Which of the 10 crystals that contain sulfur reaches a formation energy of -1.04 eV/atom, within 0.04 eV/atom? The candidates are calculated in turn with PBE, using VASP. The following table gives the known mean atomic mass of every candidate.

| candidate | structure | mean atomic mass (u) |
|---|---|---|
| CsRbGa2S4 | C2 | 61 |
| VSn3TeS7 | R3m | 63 |
| TlBiSeS | C2/m | 131 |
| Li4TiS3O | Cmc2_1 | 21 |
| HfS | wurtzite | 105 |
| GaAgSeS | C2 | 72 |
| CdSO4 | Cmcm | 35 |
| Hg5SeS4 | R3m | 121 |
| Sc2HgS4 | P-42m | 60 |
| Ta3Fe3S8 | R-3m | 69 |

Since earlier results for crystals that contain sulfur show that a higher mean atomic mass mostly comes with a higher formation energy, the candidates are chosen with this in mind. The first candidate is Li4TiS3O, and its formation energy comes out as -1.56 eV/atom. Too low. We move to a higher mean atomic mass and take Sc2HgS4, whose mean atomic mass is 60 u. The result is -1.18 eV/atom. A straight line through the last two results puts the target at a mean atomic mass of about 74 u. Of the remaining candidates, GaAgSeS comes nearest (72 u), and it gives -0.47 eV/atom. This is too high, so a crystal with a lower mean atomic mass is chosen next: CsRbGa2S4, with a mean atomic mass of 61 u. It gives -1.04 eV/atom. This crystal is therefore the one that was sought, and the search ends here.